Target: a Fermi velocity of 4.57 ×10⁵ m/s, within 0.20 ×10⁵ m/s. Candidates: 10 crystals that contain nitrogen. Method: revPBE in Quantum ESPRESSO, one calculation at a time. Structures: relaxed first with PBE, a separate method.

For each candidate the mean atomic mass is available in advance:

```
candidate          mean atomic mass (u)
HfN (rock salt)                      96
ZrWN2 (P-6m2)                        76
NbN (zinc blende)                    53
ZrCrN2 (P-6m2)                       43
WMoN2 (P-3m1)                        77
NbN (wurtzite)                       53
ZrMoN2 (P-6m2)                       54
NbN (NiAs type)                      53
ZrTaN2 (P-6m2)                       75
NbN (rock salt)                      53
```

Earlier results for crystals that contain nitrogen show a trend. Those with a higher mean atomic mass mostly have a higher Fermi velocity. This guides the choice.

1. ZrTaN2 is calculated first. It gives 6.08 ×10⁵ m/s.
2. The last result is too high. So a crystal with a lower mean atomic mass is next: ZrMoN2, with 54 u. It gives 4.45 ×10⁵ m/s.

That is close enough to 4.57 ×10⁵ m/s. This crystal is the answer.